Which of the crystals that contain potassium has the wanted effective electron mass

The task here is to find, among 14 crystals that contain potassium, a crystal whose effective electron mass is 0.669 mₑ within 0.020 mₑ. Each candidate is calculated in turn with PBE in SIESTA.

The table below lists the band gap of each candidate, as known from earlier calculations.

```
candidate     structure  band gap (eV)
KYSn2O6          P4/mmm          0.658
K2PtC2            P-3m1          0.975
K2Te       antifluorite          2.192
K2BrClO6             Cm          3.557
K2TaNbO6           P4mm          1.464
KLiTa2O6            R3m          2.582
KSiSn2P3         Pmc2_1          1.089
K4ZnSbAs            R3m          0.784
KIO4              F-43m          1.703
KPbCO3F           P-6m2          3.197
K2ZrAl2O6          R-3m          2.744
KAlAgF5            Pmmm          3.228
K2CuSb             Cmcm          1.115
K2SiO3           Cmc2_1          3.870
```

For crystals that contain potassium, earlier results indicate that the effective electron mass is mostly larger where the band gap is larger. The choice of candidates follows this trend.

Starting with KYSn2O6, we obtain an effective electron mass of 0.165 mₑ. This is too low, so the next candidate should have a larger band gap. We take KAlAgF5, with a band gap of 3.228 eV, and obtain 0.658 mₑ. The result agrees with the target within the tolerance, so the search ends with this crystal.